I am looking for a crystal among 9 crystals of three elements whose maximum atomic spin moment is 1.70 μB, give or take 0.20 μB. Each candidate is calculated separately with PBE+U in VASP 6.6.1.

For each candidate, the volume per atom is known from earlier calculations:

| candidate | volume per atom (Å³) |
|---|---|
| MgNi11O16 (C222) | 10.2 |
| Eu2Co3Ge5 (Ibam) | 17.4 |
| LiEuIr (Pnma) | 20.6 |
| Fe3OF5 (C2/m) | 12.3 |
| NiSnF4 (C2/c) | 15.9 |
| Eu2Zn3Si (Pmc2_1) | 22.4 |
| Mn3Pd2O8 (R-3m) | 12.2 |
| GdCo12Si6 (R-3m) | 12.6 |
| V4Mn2O13 (Fmmm) | 13.3 |

For crystals of three elements, earlier results link a larger volume per atom to a larger maximum atomic spin moment in most cases. That guided which candidate I took. First run: Mn3Pd2O8, giving 3.32 μB. Since the result is above the target, I picked a crystal with a smaller volume per atom: MgNi11O16, at 10.2 Å³. It gives 1.78 μB. The result meets the target value 1.70 μB, so this is the crystal I was looking for.